The task is to pick from 12 crystals that contain sulfur one whose volume per atom is 24.023 Å³, to within 0.500 Å³. I run SevenNet-l3i5 calculations in SevenNet for one candidate after another. I use the known mean atomic mass of the candidates, given in the following table.

```
candidate  structure  mean atomic mass (u)
Zn3TeSeS        P3m1                    72
Cd2TeS           R3m                    96
Li2VSeS         Cmm2                    35
Hg2TeS        P4/mmm                   140
Mn2CdS4       spinel                    50
AgS3N            R3c                    44
Pb6Se5S         C2/m                   139
MgZnCd2S4       P3m1                    55
Zr3Hf2S10       C2/m                    63
CuCSN         P6_3mc                    30
K3SbS4         I-43m                    46
Ti2S2O         P-6m2                    35
```

Earlier results for crystals that contain sulfur show that those with a higher mean atomic mass mostly have a larger volume per atom. I use this to choose the next candidate. I start with Li2VSeS, whose volume per atom comes out as 19.165 Å³. Since that falls short, I pick Zn3TeSeS, with the higher mean atomic mass of 72 u. Its result is 24.450 Å³. That matches the target of 24.023 Å³ within the tolerance, so I stop here.